In this part we want to find the strain along [100] under uniaxial stress at which the density of LuScTa2O8 (Cm) reaches 6.785 g/cm³, within 0.004 g/cm³. To answer this we ran calculations with PBE in VASP 6.6.1. Our choice was restricted to the settings we could actually run, which were -3, -2, -1 and 0 %.

The run at 0 % comes out at 6.729 g/cm³. Since stretching a crystal usually lowers its density and our value was too low, it made sense to try -2 % next. That run gave 6.783 g/cm³. That is within the tolerance, so the search stops here.